For AlB5N6 (R3), we look for the strain along [0001] under uniaxial stress that brings the mean nearest-neighbour distance to 1.597 Å, within 0.001 Å. Each setting is calculated with GFN1-xTB, using tblite. Only the following settings can be run: -1, 0, +1 and +2 %.

Run 1 is at +2 %. It gives 1.607 Å. So far the result is too high. From physics we know that stretching a crystal usually moves its atoms apart. Following that, the next run is at +1 %, which gives 1.606 Å. The last step went the right way but not far enough, so the next run is at 0 %, further on. It gives 1.603 Å. That moved toward the target without reaching it. Going further, to -1 %, gives 1.597 Å. Since this lies within the tolerance, the setting is accepted and the search ends.